Among 11 crystals that contain niobium, one with a density of 6.822 g/cm³ (tolerance 0.200 g/cm³) is sought. Each candidate is calculated in turn at the PET-OMAD-S level in UPET. The following table lists the candidates with their mean atomic masses, which are known beforehand.

```json
[
  {"candidate": "TaNbSb4", "structure": "P2/c", "mean atomic mass (u)": 126.8},
  {"candidate": "Nb7MoN8", "structure": "Pmmm", "mean atomic mass (u)": 53.6},
  {"candidate": "Nb2WCN2", "structure": "P3m1", "mean atomic mass (u)": 68.3},
  {"candidate": "Ta2NbVC4", "structure": "Pmm2", "mean atomic mass (u)": 69.2},
  {"candidate": "Nb4SeS3", "structure": "P-6m2", "mean atomic mass (u)": 68.3},
  {"candidate": "TiNbSi4", "structure": "Amm2", "mean atomic mass (u)": 42.2},
  {"candidate": "TaNbMo2", "structure": "P4/mmm", "mean atomic mass (u)": 116.4},
  {"candidate": "Nb3CN2", "structure": "Amm2", "mean atomic mass (u)": 53.1},
  {"candidate": "NbP", "structure": "P6_3/mmc", "mean atomic mass (u)": 61.9},
  {"candidate": "TaNb3O8", "structure": "Cmmm", "mean atomic mass (u)": 49.0},
  {"candidate": "Ti2TaNbSi2Ge2", "structure": "Pmm2", "mean atomic mass (u)": 71.4}
]
```

Among crystals that contain niobium, a higher mean atomic mass has mostly been found together with a higher density in earlier results. This trend is used to select candidates. First run: Ta2NbVC4, with a density of 10.952 g/cm³. Above target. Next is TiNbSi4, with a lower mean atomic mass (42.2 u). Result: 4.917 g/cm³. The linear estimate is a mean atomic mass of about 50.7 u. Among the candidates not yet calculated, TaNb3O8 is closest with 49.0 u. It gives 6.954 g/cm³. The result matches the target, which identifies this crystal as the one sought and ends the search.